# Finding among films with (0001) faces a crystal with a given surface energy

Among 12 films with (0001) faces, the workflow searches for one with a surface energy of 0.62 J/m² within 0.10 J/m². The surface energy is obtained from EAM calculations in LAMMPS, one candidate at a time.

Earlier calculations provide the mean nearest-neighbour distance for every candidate, as shown in the following table.

| candidate | crystal structure | film | mean nearest-neighbour distance (Å) |
|---|---|---|---|
| NiPt2(0001) | CdI2 type | 6.5 Å | 2.508 |
| Al(0001) | P6_3/mmc | 16.4 Å | 2.846 |
| Co3W(0001) | P6_3/mmc | 6.1 Å | 2.480 |
| Mg(0001) | hcp | 20.6 Å | 3.159 |
| CoNi2(0001) | P-3m1 | 12.0 Å | 2.494 |
| Ag2Au7(0001) | P-31m | 14.2 Å | 2.818 |
| ReW3(0001) | R-3m | 4.5 Å | 2.631 |
| Pd2Pt7(0001) | P-31m | 20.3 Å | 2.732 |
| Fe3Ni2(0001) | R-3m | 8.2 Å | 2.417 |
| ZrTi3(0001) | P6_3/mmc | 7.0 Å | 2.956 |
| TiW4(0001) | R-3m | 4.6 Å | 2.646 |
| WMo3(0001) | R-3m | 4.6 Å | 2.613 |

Earlier results for films with (0001) faces show that those with a larger mean nearest-neighbour distance mostly have a lower surface energy. The next candidate is chosen with this in mind. The first candidate is NiPt2(0001), with a calculated surface energy of 2.44 J/m². To bring the value down, the next candidate should have a larger mean nearest-neighbour distance. The choice is ZrTi3(0001), at 2.956 Å, which gives 1.36 J/m². Since the value is too high, a candidate with a larger mean nearest-neighbour distance is chosen next. This is Mg(0001), whose mean nearest-neighbour distance is 3.159 Å, and its result is 0.36 J/m². At this point the workflow stops. The rule used to choose candidates, together with the results gathered, places the wanted mean nearest-neighbour distance between 2.956 Å and 3.159 Å. None of the candidates not yet computed has a value in that interval, so no further run is started. The nearest result was that of Mg(0001), 0.36 J/m².